Here the aim is to adjust the thickness of a film with (101) faces until the ionisation energy of TiO2 (I4_1/amd) comes within 0.020 eV of 7.808 eV. Each run is a calculation with PBEsol in GPAW. Before these calculations were made, the structures were relaxed with HSE06. The calculations can be carried out only at the following settings: 3.5, 7, 10.5 and 14 Å.

A first calculation is made at 7 Å. The result is 7.669 eV.

The value is below the target, but one run alone does not show which way to move. A second run at 10.5 Å yields 7.538 eV.

The change went the wrong way. A run on the other side, at 3.5 Å, yields 7.797 eV.

The result meets the target of 7.808 eV within the tolerance, and no further runs are needed.